Here we search for one setting. What strain along [001] under uniaxial stress brings the transverse strain of BaSrTi2O6 (P4/mmm) to -0.251 %? We accept any result within 0.020 %. The runs use the unnamed code with r2SCAN+D3(BJ). We can only run the calculation at a fixed set of settings. These are -1, -0.5, +0.5 and +1 %.

We begin with a run at -0.5 %. It returns 0.123 %. Physics tells us that a crystal that is stretched in one direction usually shrinks across it. The value is too high, so we step to +0.5 %. The result is -0.121 %. A linear estimate from the last two runs puts the target near +1.03 %. We take the closest setting we have, +1 %. The result is -0.239 %. This is close enough to the target of -0.251 %. We stop here.